For MnFe5Ni6 (P4/mmm), we look for the biaxial strain in the (001) plane that brings the mean nearest-neighbour distance to 2.397 Å, within 0.005 Å. The runs are done with PBEsol in VASP 6.6.1. Runs can only be done at -3, -2, -1 and 0 %. Nothing in between is available.

Starting at 0 %, the calculation returns 2.459 Å. The value so far is too high. Since stretching a crystal usually moves its atoms apart, the next run moves to -2 %, which gives 2.410 Å. The linear estimate from the last two runs puts the target near -2.5 %. We run at -3 %, the closest setting, and obtain 2.385 Å. The search ends without a setting inside the tolerance. 2.397 Å falls between the results for -3 % and -2 %. Closest: -3 %, with 2.385 Å. Interpolating linearly between the two gives roughly -2.5 %.